Using G0W0+BSE in VASP 6.6.1, we determine at which share of Al replaced by Ga the refractive index at 589 nm with excitons of MgAl2O4 (spinel) comes to 1.853, within 0.010. All structures were first relaxed with r2SCAN. Only then were the listed properties calculated, with a different method. For this question, results exist at 0, 25, 50, 75 and 100 % only.

The search starts at 50 %, and the value there is 1.809.

Too low so far. A second point is needed to see the direction, and the run at 75 % gives 1.858. The value is within the tolerance, which completes the search after two runs.